The aim was to find the biaxial strain in the (0001) plane at which the volume per atom of HfTa2Nb2C5 (R-3m) reached 11.26 Å³, within 0.03 Å³. Calculations with PBE in Quantum ESPRESSO were used. Runs were possible only at -4.5, -3, -1.5 and 0 %.

The search started at 0 %, which gave 11.48 Å³. The last value came out too high. As stretching a crystal usually gives it more volume, the appropriate side was clear, and -1.5 % produced 11.25 Å³. That met the target of 11.26 Å³ within the tolerance, which closed the search. Interpolating between runs, exactly 11.26 Å³ would have been reached at about -1.43 %.